We seek the strain along the line at right angles to a shortest lattice vector under uniaxial stress at which GeBi2Te3S (single layer) has a minimum direct gap of 0.65 eV, within 0.02 eV. The answer comes from LAK calculations in VASP. Before these calculations, the structures were relaxed with a different method, LDA. The calculations can be done at 0, +1.5, +3 and +4.5 % only.

The search begins at 0 %, with a result of 0.78 eV. The search started from an extreme setting. That run gave a value that was too high. All remaining settings therefore lie on one side. The next choice was +1.5 %, which gave 0.65 eV. This is close enough to the target of 0.65 eV. The search stops here.